A search was made for the biaxial strain in the (11-20) plane that brought the phonon-limited resistivity at 300 K of TaB2 (P6/mmm) to 9.4 μΩ cm, within 0.1 μΩ cm, using calculations with r2SCAN in the unnamed plane-wave code. Runs were possible only at the following settings: -3, -2, -1 and 0 %.

Starting at 0 %, the calculation gave a value of 11.6 μΩ cm. Because the opening run sat at an extreme of the range and its result exceeded the target, the search continued from the one side left open. Setting -2 % was tried next and yielded 9.9 μΩ cm. The last two results, joined by a straight line, pointed to roughly -2.6 %. Since -3 % was the nearest available setting, the run was made there, giving 9.3 μΩ cm. This met the target of 9.4 μΩ cm within the tolerance, and no further runs were made.